The aim is to find the biaxial strain in the (001) plane at which VGa (Cmcm) has an in-plane stress of 2.25 GPa within 0.30 GPa, using HSE06 calculations in the unnamed plane-wave code. Runs are available only at -1.5, -0.75, +0.75 and +1.5 %.

Run 1 at −0.75 %: −1.79 GPa.

The last result is too low. Given that more stretching needs more tensile stress, the search continues with +0.75 %. The result there is 1.51 GPa.

The last step went the right way but not far enough, so the next run is at +1.5 %. It gives 3.14 GPa.

Between the adjacent settings +0.75 % and +1.5 % the result crosses 2.25 GPa, yet neither run is within the tolerance. Of the two, +0.75 % is closer, giving 1.51 GPa. A linear estimate puts the crossing at about +1.09 %.